This memo records a search for the thickness of a film with (11-20) faces at which ZrWC2 (P-6m2) has a mean nearest-neighbour distance of 2.1391 Å, within 0.0050 Å, using r2SCAN in the unnamed plane-wave code. Only the settings 4.6, 6.2, 7.7 and 9.3 Å can be run.

Run 1 at 4.6 Å: 2.0447 Å.

First run at an extreme setting: value too low. Remaining settings are all on one side. Next run: 6.2 Å, result 2.0887 Å.

The result moved toward the target but did not reach it, so the search continues to 7.7 Å, which gives 2.1242 Å.

The last step went in the right direction but not far enough. The next run is at 9.3 Å, further on. It gives 2.1365 Å.

This satisfies the tolerance, so no further runs are needed. Total: four runs.

The runs are summarized below in the sequence in which they were carried out.

```
thickness (Å)  mean nearest-neighbour distance (Å)
4.6                                         2.0447
6.2                                         2.0887
7.7                                         2.1242
9.3                                         2.1365
```